# Finding the thickness of a film with (110) faces that gives Na2S (antifluorite) a chosen band gap

For Na2S (antifluorite), we want to find the thickness of a film with (110) faces at which the band gap comes to 2.411 eV, within 0.010 eV. We answer this with calculations using PBE in VASP 6.6.1. The atomic positions and cell shapes come from an earlier relaxation with LDA. It helps to know from the start that runs are possible only at 6.8, 11.3, 15.8 and 20.3 Å and at no setting in between.

The search starts at 11.3 Å, where the result is 2.310 eV. So far the value is too low. To learn which way to move, we need a second point, and we take it at 6.8 Å. The result is 2.100 eV.

The last step went the wrong way, so the next run is at 15.8 Å, on the other side. It gives 2.384 eV. We moved in the right direction, but not far enough. So we go on to 20.3 Å and get 2.414 eV. We have reached 2.411 eV within the tolerance, and the search ends here.